Calculations with PBE in CP2K are used to locate the biaxial strain in its plane at which the maximum zone-centre phonon frequency without LO shift of GeSnSe4 (single layer) equals 261.83 cm⁻¹ to within 1.00 cm⁻¹. Runs are available only at -2.4, -1.2, 0, +1.2 and +2.4 %.

We begin at 0 % and obtain 272.59 cm⁻¹. Too high, but one run gives no direction. A second run at −1.2 % yields 277.69 cm⁻¹. From the last two runs, a straight line places the target at roughly +2.5 %, so the nearest available setting, +2.4 %, is run next and gives 262.02 cm⁻¹. The result matches the target of 261.83 cm⁻¹ within the tolerance, so the search stops after three runs.